The task is to tune the share of Ni replaced by Co for Ni3Cu (R-3m) until its net spin moment per atom is 1.06 μB, give or take 0.04 μB. Each run is a PBEsol calculation in VASP. The setting is limited to a fixed set. It can take 0, 16.7, 66.7, 83.3 and 100 %, and nothing in between.

First run: 66.7 %. Result: 0.94 μB. That is below the target. A single run cannot tell the direction, so we also try 16.7 %. It gives 0.53 μB. From the last two runs, a linear estimate gives about 81 %. The closest setting we can use is 83.3 %. This gives 1.05 μB. The result lies within the tolerance, so the search is over.